Calculations with PBEsol in GPAW 26.7.0 tell us at which biaxial strain in the (0001) plane the mean nearest-neighbour distance of CaAlCuSb2 (P3m1) equals 2.7048 Å within 0.0020 Å. Only the settings -0.75, 0, +0.75 and +1.5 % are available for a run, and the search stays within them.

The search begins at -0.75 %, which gives 2.6823 Å. At this point the value is too low. The next run uses +0.75 %, because stretching a crystal usually moves its atoms apart, and it gives 2.7039 Å. The run at +0.75 % gives 2.7039 Å, which meets the target of 2.7048 Å. The search takes two runs.